To identify which of 9 crystals of space group P4/mmm has a maximum zone-centre phonon frequency without LO shift of 615 cm⁻¹ within 20 cm⁻¹, we calculate the candidates one at a time with PBEsol in the unnamed code.

The table below lists the mean atomic mass of each candidate, which is known beforehand.

\begin{tabular}{lr}
\hline
candidate & mean atomic mass (u) \\
\hline
NiCu2Ag & 73.4 \\
Ba2HfTiO6 & 59.7 \\
ZrVB2 & 40.9 \\
KScZr2O6 & 36.2 \\
Al7In & 38.0 \\
TaRhRu2 & 121.5 \\
In4AgAu & 127.4 \\
Ti2MnPbO6 & 45.4 \\
K3Ta2NbS9 & 57.4 \\
\hline
\end{tabular}

Among crystals of space group P4/mmm, a higher mean atomic mass mostly goes with a lower maximum zone-centre phonon frequency without LO shift in earlier results. We use this trend to choose the next candidate. The first candidate, KScZr2O6, gives 830 cm⁻¹. To bring the value down, we select Ba2HfTiO6, whose mean atomic mass of 59.7 u is higher, and obtain 708 cm⁻¹. The straight line through the last two results meets the target at a mean atomic mass of about 77.6 u, so NiCu2Ag, with 73.4 u, comes next. It gives 248 cm⁻¹. Search terminated without result. From the results so far and the search rule, the sought crystal should have a mean atomic mass between 59.7 u and 73.4 u. None of the untried candidates falls in this interval. Closest value obtained: 708 cm⁻¹, for Ba2HfTiO6.